The effective electron mass of crystals that contain arsenic: a targeted search

This page records a search among 8 crystals that contain arsenic for an effective electron mass of 0.30 mₑ (tolerance 0.01 mₑ). Each candidate was calculated individually with LDA as implemented in CP2K.

Earlier calculations provide the band gap for every candidate, as given in the following table.

| candidate | structure | band gap (eV) |
|---|---|---|
| Ga2In3As2P3 | Imm2 | 0.3 |
| Al2Ga2SbAs3 | Cmm2 | 0.5 |
| Ga4Sb2AsP | I-4 | 0.5 |
| Sc2AlGaAs4 | Amm2 | 0.4 |
| Sc2Al2GaAs5 | Imm2 | 1.0 |
| Ga4SbAsP2 | I-4 | 0.7 |
| Al2Ga4SbAs4P | C2 | 0.6 |
| Al2GaSb2As | Cm | 0.8 |

Within crystals that contain arsenic, the band gap and the effective electron mass have mostly risen together in earlier results, those with a larger band gap having a larger effective electron mass. The next candidate is chosen accordingly.

1. The first candidate is Ga4Sb2AsP, whose effective electron mass comes out as 0.03 mₑ.
2. The value lies below the target. Sc2Al2GaAs5, whose band gap is larger at 1.0 eV, is therefore calculated next and gives 0.87 mₑ.
3. Linear estimate from the last two points: target at a band gap of about 0.7 eV. Closest remaining candidate: Ga4SbAsP2, at 0.7 eV. Result: 0.06 mₑ.
4. The last two results define a straight line. It reaches the target at a band gap of about 0.8 eV. Among those left, Al2GaSb2As is closest, at 0.8 eV, and gives 0.18 mₑ.

No untried candidate has a band gap in the range from 0.8 eV to 1.0 eV, which is where the results so far and the guiding rule place the wanted crystal. The search therefore stops here. The nearest value obtained was 0.18 mₑ, for Al2GaSb2As.